We sought the share of Cl replaced by H at which the lattice parameter a of KNaCl2 (P4/mmm) reached 4.2183 Å to within 0.0040 Å, using PBEsol calculations in GPAW 26.7.0. Only the settings 0, 25, 50, 75 and 100 % were accessible to the calculations.

A first run at 50 % gave 4.0819 Å. The result fell short of the target. To find the direction, a second run followed at 0 %, which gave 4.2168 Å. This was within the tolerance, and the search ended after two runs.